## A target effective electron mass among crystals of four elements

The target is an effective electron mass of 0.256 mₑ, with a tolerance of 0.040 mₑ, and the candidates are 11 crystals of four elements. Their effective electron mass is calculated one by one with LDA in GPAW. Before these calculations, the structures were relaxed with a different method, PBE. For each candidate, the minimum direct gap is already known from earlier calculations. These values are listed below.

```
candidate          minimum direct gap (eV)
LaYAl2O6 (P-3m1)                     3.550
HfSi2GeO8 (I-4m2)                    1.172
Pb6TeSe4S (P-6m2)                    0.754
BaCaHf2O6 (P4mm)                     3.660
Hf2TiSiO8 (Cmm2)                     2.017
HfNb2GeO8 (Cm)                       1.704
Li2TaNbO6 (P4/m)                     2.299
Na2TaNbO6 (R3)                       2.642
LaYAl2O6 (R32)                       4.504
ZnCd2Se2S (I-4m2)                    0.499
SrHfAl2O6 (P-3m1)                    2.716
```

Earlier results for crystals of four elements indicate that a larger minimum direct gap mostly goes together with a larger effective electron mass. The choice of candidates was based on this.

Starting with BaCaHf2O6, the calculated effective electron mass is 0.548 mₑ. As this is above the target, the next candidate is SrHfAl2O6, whose minimum direct gap of 2.716 eV is smaller. Its calculation yields 1.346 mₑ. For SrHfAl2O6, the value moved away from the target rather than towards it. The minimum direct gap therefore does not determine the outcome on its own, and the search goes on. Since the result lies above the target, the next candidate should have a smaller minimum direct gap. This is ZnCd2Se2S, with 0.499 eV, and its calculation gives 0.057 mₑ. The last two results define a straight line that reaches the target at a minimum direct gap of about 0.841 eV. Of the candidates not yet calculated, Pb6TeSe4S (0.754 eV) is closest, and its result is 0.236 mₑ. Since this lies within the tolerance, the crystal in question is the one sought, and the search stops after four runs.